Finding the pressure at which CsO2 (I4/mmm) reaches a target lattice parameter a

The question here is at which pressure the lattice parameter a of CsO2 (I4/mmm) reaches 4.117 Å, within 0.010 Å. Calculations with r2SCAN in VASP 6.6.1 are used to answer it. Within this work, runs are possible at 0, 2, 4 and 6 GPa and at no other settings.

First, 0 GPa is tried, giving 4.371 Å. It is known that pressure usually shortens the lattice parameters. With the present value too high, the next run therefore uses 2 GPa, which yields 4.259 Å.

A straight line through the last two runs reaches the target at about 4.5 GPa. The nearest available setting is 4 GPa, and it gives 4.178 Å. Linear estimation from the last two runs gives about 5.5 GPa. Of the available settings, 6 GPa lies nearest, and it yields 4.114 Å. Since this result is close enough to the target of 4.117 Å, the search ends.